Looking through crystals of space group R-3 for a target value of band gap

Target: a band gap of 1.29 eV, within 0.20 eV, for one of 13 crystals of space group R-3. Calculations are done one at a time with r2SCAN in VASP. The crystal structures were relaxed beforehand with PBEsol.

For each candidate the table gives the mean atomic mass, which is known beforehand.

| candidate | mean atomic mass (u) |
|---|---|
| Ba2Hf7Se16 | 112 |
| HfCdB2O6 | 41 |
| Ba2Hf7S16 | 81 |
| Li16Ta2N8O | 22 |
| Ba2Hf7O16 | 71 |
| AlGaO3 | 29 |
| Mo6SbTe8 | 115 |
| Ba2SrSeO6 | 54 |
| HfWH2O6 | 46 |
| LiBiO3 | 53 |
| IClO | 59 |
| MgSiO3 | 20 |
| Cr2S3 | 40 |

Among crystals of space group R-3, a higher mean atomic mass mostly goes with a smaller band gap, according to earlier results. The choice follows this. The first calculation, for HfWH2O6, gives 2.50 eV. The result is above target. Next comes IClO, whose mean atomic mass is higher at 59 u, and it gives 1.35 eV. Close enough to 1.29 eV, so this crystal is the answer. Stopped after two runs.